## Which biaxial strain in the (0001) plane brings GeSn (P3m1) to the wanted strain normal to the plane?

We calculate the strain normal to the plane of GeSn (P3m1) with r2SCAN in VASP 6.6.1 at several values of the biaxial strain in the (0001) plane, and stop when it reaches -0.72 % within 0.07 %. At present the workflow accepts just the settings -2, -1, +1 and +2 %.

We begin with a run at -2 %, which gives 0.74 %. The result so far is too high. Since a crystal that is stretched in a plane usually gets thinner across it, the search moves to +1 %, which gives -0.35 %. Drawing a straight line through the last two results, we expect the target at about +2.0 %. The closest setting we can use is +2 %, which gives -0.72 %. This is within the tolerance, so the search ends.